Aim: to find the biaxial strain in the (0001) plane at which the minimum direct gap of Ga3InSe3S (P3m1) reaches 1.13 eV, within 0.03 eV. Method: r2SCAN+rVV10 calculations in VASP 6.6.1. Structural relaxation preceded these calculations and was done with PBE+D3(BJ). The protocol allows calculations at -1.6, -0.8, 0, +0.8 and +1.6 % and at no intermediate or further settings.

First setting: +0.8 %. Result: 0.95 eV. Too low. To learn which direction raises it, the next run is at +1.6 %, which gives 0.79 eV. On a linear estimate the target lies at about −0.10 %. Of the settings available, 0 % is nearest. It gives 1.13 eV. The result agrees with the target of 1.13 eV to within the tolerance, so the search is complete after three runs.